Calculations with PBE in VASP are used to find the biaxial strain in the (0001) plane at which the maximum zone-centre phonon frequency without LO shift of Mg2PBr (P3m1) equals 325.8 cm⁻¹ within 1.0 cm⁻¹. The available settings are -3.6, -2.4, -1.2 and 0 %. No other setting can be run.

A first run at 0 % yields 322.8 cm⁻¹.

The search began at the limit of the available settings, and the result there was too low. With only one direction left open, the next run took -1.2 % and returned 328.4 cm⁻¹.

No available setting meets the tolerance. The target of 325.8 cm⁻¹ falls between the results of the adjacent settings -1.2 % and 0 %, with -1.2 % the closer at 328.4 cm⁻¹. By linear interpolation the target would be reached at about -0.6 %.